At which strain along [010] under uniaxial stress does the volume per atom of TiSi (Cmmm) come to 14.32 Å³? The tolerance is 0.02 Å³. To answer this, I ran PBEsol calculations in VASP. The calculations can only be done at -3, -1.5, 0, +1.5 and +3 %.

A first run is made at 0 %. It gives 14.11 Å³. So far the result is too low. Since stretching a crystal usually gives it more volume, the next setting should be +1.5 %. The run with +1.5 % gives 14.20 Å³. Following a straight line through the last two points, the target lies near +3.5 %. The next run is therefore at +3 %. It gives 14.31 Å³. This result is within the tolerance of the target. The search ends here.